## Pressure needed for a chosen band gap in NaInO2 (R-3m)

Question: at which pressure does the band gap of NaInO2 (R-3m) come to 2.43 eV, within 0.06 eV? I answer it with PBE calculations in ABINIT. My choice is limited to 0, 5, 10 and 20 GPa.

The first run, at 0 GPa, gives 1.94 eV. Since the first run sat at an extreme setting and gave too low a value, only one direction is left to search. The next run used 10 GPa. It gave 2.32 eV. The last step went the right way, only not far enough. At 20 GPa the result is 2.62 eV. No setting meets the tolerance. The target lies between the results of 10 GPa and 20 GPa, but neither is close enough. The closer one is 10 GPa, with 2.32 eV. A straight line between the two results reaches 2.43 eV at about 13.7 GPa.